The aim here is to find the strain along [0001] under uniaxial stress at which the minimum direct gap of Zn4TeSeS2 (P3m1) equals 0.743 eV to within 0.020 eV. The calculations use GLLB-SC as implemented in GPAW. Structural relaxation preceded these calculations and was performed with r2SCAN. Calculations are available only at -2, -1, 0, +1 and +2 %.

Beginning at 0 %, the calculation returns 0.841 eV. Since the result is too high and its dependence on the setting is not yet known, a second run follows at -2 %. It yields 1.006 eV. A straight line through the last two runs reaches the target at about +1.2 %. The nearest available setting is +1 %, which gives 0.745 eV. This lies within the tolerance, and the search ends after three runs.